This problem asks for the biaxial strain in the (0001) plane that brings the in-plane stress of In6WO12 (R-3) to 1.536 GPa, within 0.300 GPa. Each run is a MACE-MPA-0 calculation in MACE. Runs are possible at -1.5, -0.75, +0.75 and +1.5 %, and at no intermediate or other setting.

Starting at +1.5 %, the calculation gives 3.188 GPa.

With the value too high, the choice of the next setting follows from physics: more stretching needs more tensile stress. The run at +0.75 % gives 1.648 GPa.

The result agrees with the target of 1.536 GPa within the tolerance, so the search is complete after two runs.